Screening the substitution energy of point defects in crystals that contain germanium

The candidates are 14 point defects in crystals that contain germanium, and the target is a substitution energy of 7.5 eV, within 0.3 eV. Calculations with PBE in the unnamed code treat them one at a time.

For each candidate, the change in volume per atom is known from earlier calculations and appears in the following table.

| candidate | crystal structure | defect | change in volume (%) |
|---|---|---|---|
| Ni3PtSi2Ge2 | Amm2 | Al-doped, cell of 32 atoms | 2.458 |
| Ge | diamond | B-doped, cell of 54 atoms | -2.412 |
| Si7Ge6Sn | R3m | Al-doped, cell of 42 atoms | 0.371 |
| FeCu2GeS4 | I-42m | Al-doped, cell of 32 atoms | -0.203 |
| LaCu2Ge2 | I4/mmm | Ru-doped, cell of 25 atoms | 0.555 |
| Zn2SiGeAs4 | I-4 | In-doped, cell of 32 atoms | 1.980 |
| MgZnSiGeO6 | R3 | Sb-doped, cell of 40 atoms | 6.237 |
| TiNbSiGe | Cm | Mn-doped, cell of 32 atoms | -0.724 |
| Si3Ge2SnC2 | P3m1 | B-doped, cell of 32 atoms | 0.303 |
| NiPtSiGe | Pm | Co-doped, cell of 32 atoms | -1.517 |
| Si4GeSnC4 | Cm | In-doped, cell of 30 atoms | 3.163 |
| Mg2TiGeO6 | R3 | N-doped, cell of 40 atoms | 0.806 |
| WSiGe | Cm | Ga-doped, cell of 45 atoms | -0.062 |
| Ge2Sn3C | P3m1 | Sb-doped, cell of 24 atoms | 0.781 |

Within point defects in crystals that contain germanium, those with a larger change in volume per atom have mostly shown a higher substitution energy in earlier results, and the selection follows this rule.

Al-doped Ni3PtSi2Ge2 comes first and gives 1.7 eV. Since the result falls short of the target, the next choice is Sb-doped MgZnSiGeO6, whose change in volume per atom of 6.237 % is larger. It yields 7.4 eV. The search therefore ends here, with this crystal as the one sought.